Which of 11 crystals with the rock-salt structure has a bulk modulus of 70 GPa, within 6 GPa? We calculate the bulk modulus for one candidate at a time, with WC in SIESTA. The table below lists the mean nearest-neighbour distance of every candidate, taken from earlier calculations.

| candidate | mean nearest-neighbour distance (Å) |
|---|---|
| CdSe | 2.81 |
| InN | 2.34 |
| LuN | 2.36 |
| TaC | 2.23 |
| MgO | 2.12 |
| ScS | 2.58 |
| CdS | 2.70 |
| CsBr | 3.59 |
| ZnO | 2.13 |
| CdTe | 2.99 |
| NaH | 2.41 |

Among crystals with the rock-salt structure, a larger mean nearest-neighbour distance mostly goes with a lower bulk modulus, according to earlier results. This helps us choose. First comes ScS: 115 GPa. To come down, we choose CdS, whose mean nearest-neighbour distance is larger, at 2.70 Å. Its result is 90 GPa. Fitting a straight line to the last two points suggests a mean nearest-neighbour distance of about 2.80 Å. The candidate closest to that is CdSe (2.81 Å): 79 GPa. A linear estimate from the last two results points to a mean nearest-neighbour distance near 2.90 Å. The closest remaining candidate is CdTe, at 2.99 Å, which gives 67 GPa. So this is the crystal we wanted, found after four runs.